Goal: among 11 crystals of three elements, one with a density of 5.5 g/cm³, within 0.1 g/cm³. I run Stillinger-Weber in LAMMPS on the candidates one after the other. The mean atomic mass is already known for every candidate and is listed below.

```
candidate          mean atomic mass (u)
Hg3SeS2 (P31m)                   124.14
Hg5Te2S3 (R3m)                   135.43
Cd3HgSe4 (Cm)                    106.71
Zn4Se3S (P-43m)                   66.31
Cd3TeSe2 (P6_3mc)                103.80
Hg4Te3Se (P3m1)                  158.02
Cd5HgS6 (Cm)                      79.58
Zn2TeSe (P-4m2)                   84.33
ZnCdTe2 (Pmn2_1)                 108.25
Cd5TeS4 (I-4m2)                   81.79
CdHgS2 (P3m1)                     94.28
```

Previous results for crystals of three elements link a higher mean atomic mass with a higher density in most cases, and I choose the next candidate with that in mind.

I started with Zn4Se3S and got 5.0 g/cm³.

That falls short, so I went to a higher mean atomic mass with Cd5TeS4 (81.79 u): 5.1 g/cm³.

The linear estimate from the last two results is a mean atomic mass of about 143.71 u. The closest remaining candidate is Hg5Te2S3, at 135.43 u, which gives 8.0 g/cm³.

A straight line through the last two results puts the target at a mean atomic mass of about 89.19 u. Among those left, Zn2TeSe comes nearest (84.33 u), and it gives 5.5 g/cm³.

That matches 5.5 g/cm³ within tolerance, so I have my crystal.